**Screening crystals of space group Pm that contain phosphorus for a target bulk modulus**

Which of 12 crystals of space group Pm that contain phosphorus has a bulk modulus of 64.9 GPa, within 3.0 GPa? The bulk modulus is calculated for one candidate at a time with PBE in VASP 6.6.1.

Earlier calculations give the following values of formation energy for the candidates.

| candidate | formation energy (eV/atom) |
|---|---|
| AlIn3As3P | −0.30 |
| Al2In2Sb2AsP | −0.19 |
| In4SbAs2P | −0.19 |
| Al4As3P | −0.25 |
| Al3GaP2N2 | −0.69 |
| Al3BP2N2 | −0.67 |
| Al3GaSb2AsP | −0.29 |
| Al4AsP3 | −0.31 |
| Al4SbAs2P | −0.41 |
| Al4PN3 | −0.98 |
| AlInSbP | −0.20 |
| AlIn3SbAs2P | −0.24 |

For crystals of space group Pm that contain phosphorus, earlier results point to a trend: a higher formation energy mostly comes with a lower bulk modulus. The choice of candidates follows it.

First comes Al4PN3, whose bulk modulus comes out as 146.9 GPa. Too high. Moving to a higher formation energy, the next choice is Al4SbAs2P (−0.41 eV/atom), which yields 65.0 GPa. With this crystal found, the search is complete after two runs.